## Search over pressure for the volume per atom of LiZnAuSn (F-43m)

LiZnAuSn (F-43m), volume per atom. Want 16.38 Å³, within 0.06 Å³. Will scan pressure. r2SCAN calculations in VASP. The available settings are 0, 1.5, 3, 4.5 and 6 GPa. Nothing in between can be run.

Run 1, at 3 GPa, gives 16.85 Å³. Value too high at this point. Pressure lowers the volume per atom, so we try 6 GPa next. The run gives 16.34 Å³. That is within the tolerance. We stop here.